Target: a mean nearest-neighbour distance of 2.19 Å, within 0.03 Å. Candidates: 9 crystals that contain nitrogen. Method: PBE in CP2K 2026.2, one candidate per run.

Below, each candidate appears with its known mean atomic mass.

```
candidate,mean atomic mass (u)
V2N (R-3m),38.63
ScGaN2 (Cm),35.67
Ca2AuN (Heusler),72.78
ScAlBN3 (P-3m1),20.79
In6As4PN (Pmm2),86.13
ZrNbCN (R3m),52.54
Ta2N (P-31m),125.30
ZrTaSiN (R3m),78.57
GaBPN (P3m1),31.38
```

This trend holds for crystals that contain nitrogen in earlier results: a higher mean atomic mass mostly means a larger mean nearest-neighbour distance. It guides the next choice.

A first calculation, for Ca2AuN, gives 2.95 Å. Too high, so a crystal with a lower mean atomic mass is tried: ScAlBN3, at 20.79 u, which gives 1.77 Å. Linear estimate: a mean atomic mass of about 39.29 u. Nearest remaining candidate: V2N, at 38.63 u. Result: 2.00 Å. A straight line through the last two results puts the target at a mean atomic mass of about 53.37 u. Of the remaining candidates, ZrNbCN comes nearest, at 52.54 u. It gives 2.26 Å. The search found no matching crystal. Judging by the results and the guiding rule, the wanted mean atomic mass lies between 38.63 u and 52.54 u. The untried candidates all fall outside these limits. Of the computed crystals, ZrNbCN came nearest, at 2.26 Å.